# A target mean nearest-neighbour distance among crystals of space group Pm that contain oxygen

Target: a mean nearest-neighbour distance of 2.121 Å, within 0.010 Å, among 10 crystals of space group Pm that contain oxygen. Candidates were calculated one by one with MACE-MPA-0 in MACE.

The mean atomic mass is already known for each candidate:

```
candidate   mean atomic mass (u)
MgZn3Cd2O6                  45.1
ZnBe2CdO4                   32.5
Cs2AsPH4O8                  31.5
Mg3Cu5O8                    32.4
Zr2HfPb3O9                  75.1
ZrTiNb2O8                   37.7
Y2Tl2S3O                    87.3
ZrNb2Pb3O9                  69.5
K2TaNbO6                    44.8
Zn2CdGeO4                   47.5
```

Earlier results for crystals of space group Pm that contain oxygen suggest that the mean nearest-neighbour distance is mostly larger where the mean atomic mass is higher, and the search uses this as a guide.

For ZnBe2CdO4, the first candidate, the mean nearest-neighbour distance is 1.768 Å.

Below the target, hence a higher mean atomic mass: Zn2CdGeO4, with 47.5 u, gives 2.000 Å.

The value is too low, so the next candidate, ZrNb2Pb3O9, has a higher mean atomic mass (69.5 u). It yields 2.119 Å.

That identifies the crystal sought, and no further candidates are needed.